Screening crystals that contain gallium by maximum zone-centre phonon frequency without LO shift

The task is to find, among 12 crystals that contain gallium, a crystal whose maximum zone-centre phonon frequency without LO shift is 353.2 cm⁻¹ within 20.0 cm⁻¹. Each candidate is calculated in turn with SevenNet-0, using SevenNet.

The bulk modulus of every candidate is already known from earlier calculations. The table lists these values.

| candidate | bulk modulus (GPa) |
|---|---|
| Al2Ga4As3P3 (P-4m2) | 72.49 |
| Al2Ga2Sb3As (Cm) | 48.17 |
| Ga5InSb6 (R3) | 39.01 |
| LiGaS2 (R3m) | 27.88 |
| GaInCu2O4 (Imm2) | 138.21 |
| AlGaSbP (P3m1) | 60.65 |
| GaIn4As2P3 (I-4m2) | 55.04 |
| Ga6P5N (C222) | 71.61 |
| AlGaAu (half-Heusler) | 83.45 |
| YZnGaO4 (R3m) | 147.81 |
| YScGa2O6 (P-3m1) | 167.04 |
| ScAl4GaN6 (P3m1) | 185.35 |

Guide for the search: in earlier results for crystals that contain gallium, a higher bulk modulus mostly came with a higher maximum zone-centre phonon frequency without LO shift.

The calculation for Al2Ga4As3P3, the first candidate, gives 374.3 cm⁻¹. The value exceeds the target. A crystal with a lower bulk modulus is next, Ga6P5N with 71.61 GPa, and it gives 341.0 cm⁻¹. The search ends with Ga6P5N, whose value of 341.0 cm⁻¹ meets the target of 353.2 cm⁻¹.